**Determination of the biaxial strain in the (10-10) plane required for a target mean nearest-neighbour distance in AlBAsN (R3m)**

For AlBAsN (R3m), the biaxial strain in the (10-10) plane required to bring the mean nearest-neighbour distance to 1.8058 Å, within 0.0006 Å, was established by a series of PBEsol calculations with SIESTA 5.4.2. Only the settings 0, +0.8, +1.6 and +2.4 % could be sampled in the calculations.

A first run at 0 % gave 1.7982 Å.

The value obtained so far was too low. Since stretching a crystal usually moves its atoms apart, the search moved to +0.8 %, which gave 1.8022 Å.

The target is reached at about +1.52 % according to a straight line through the last two results. At +1.6 %, the closest available setting, 1.8061 Å was found.

This meets the target: at +1.6 %, a value of 1.8061 Å is obtained, close to 1.8058 Å, after three runs.